Here we search for one setting. What biaxial strain in the (10-10) plane brings the strain normal to the plane of ZnO (wurtzite) to −1.53 %? We accept any result within 0.30 %. The runs use VASP 6.6.1 with SCAN+rVV10. Our choice is limited to -2.4, -1.2, +1.2 and +2.4 %. Any other setting is outside what we can compute.

We begin with a run at −1.2 %. It returns 1.34 %.

So far the value is too high. Since a crystal that is stretched in a plane usually gets thinner across it, the search moves to +2.4 %. That run gives −2.90 %.

Fit a straight line to the last two points. The target falls at roughly +1.2 %. So we run at +1.2 %, the nearest setting. We get −1.46 %.

That meets the tolerance. No further runs are needed.